A density of 2.9 g/cm³, within 0.2 g/cm³, is the target for a search among 13 crystals that contain gallium. Each candidate is calculated in turn with PET-OMat-S in UPET.

The table below lists the known mean atomic mass of each candidate.

```
candidate,mean atomic mass (u)
AlGa3H12 (R-3m),15.5
GaAgTe2 (P-4m2),108.2
LiGaSi (half-Heusler),34.9
Al2GaInSb4 (P-4m2),90.7
YGa2InN4 (Cm),49.9
V3Ga2N (P4_132),51.0
Ga3Sb2As (P-4m2),87.9
Al2Ga3InP6 (P-4m2),47.0
Al5GaP6 (P31m),32.5
Ga4In4Sb5As3 (Pmm2),98.2
Ga2In6Te7S (Amm2),109.6
GaPO4 (I-4),27.4
Sc2GaIn2N5 (C2/m),45.9
```

A trend is known from earlier results for crystals that contain gallium: a higher mean atomic mass mostly goes with a higher density. It is applied here to guide the choice.

The density of Sc2GaIn2N5, taken first, comes out as 6.4 g/cm³.

With the result too high, AlGa3H12 is calculated next, as its mean atomic mass of 15.5 u is lower. The value obtained is 2.1 g/cm³.

A straight-line estimate through the last two results gives a mean atomic mass of about 21.2 u. The nearest remaining candidate, GaPO4 at 27.4 u, yields 2.9 g/cm³.

This crystal is therefore the one sought, and the search ends after three runs.